## Looking through crystals that contain tantalum for the target formation energy

We search 12 crystals that contain tantalum for one with a formation energy of −0.93 eV/atom, give or take 0.10 eV/atom, running PBEsol in GPAW for one candidate at a time.

Earlier calculations supply the mean nearest-neighbour distance of the candidates. They appear in the following table.

| candidate | mean nearest-neighbour distance (Å) |
|---|---|
| TaAlS4 (Cmmm) | 2.367 |
| TaNbP2 (R-3m) | 2.508 |
| LaTaO4 (Cmmm) | 2.051 |
| MgTaNbO6 (P4_2nm) | 1.987 |
| ZrTaC2 (P4/nmm) | 2.217 |
| TaPb2AsO6 (Amm2) | 1.957 |
| Ti2TaNbRu4 (P4/mmm) | 2.650 |
| TaNi6W (P-6m2) | 2.500 |
| TiTaNb2N4 (P4/mmm) | 2.134 |
| TaSi5SnC5 (P3m1) | 1.957 |
| HfTa5N6 (P-6m2) | 2.195 |
| TaW6Mo (R-3m) | 2.716 |

For crystals that contain tantalum, earlier results link a larger mean nearest-neighbour distance to a higher formation energy in most cases. That guides which candidate comes next.

We begin the search at TaPb2AsO6, which yields −1.71 eV/atom.

Below target, so a larger mean nearest-neighbour distance is next: HfTa5N6 (2.195 Å) gives −1.34 eV/atom.

From the last two results, a straight line places the target at a mean nearest-neighbour distance of about 2.459 Å. TaNi6W, with 2.500 Å, lies closest and yields −0.22 eV/atom.

We fit a straight line to the last two results and find a mean nearest-neighbour distance of about 2.307 Å. Among the rest, TaAlS4 (2.367 Å) is nearest. It gives −0.93 eV/atom.

The result meets the target of −0.93 eV/atom, so this crystal is the answer.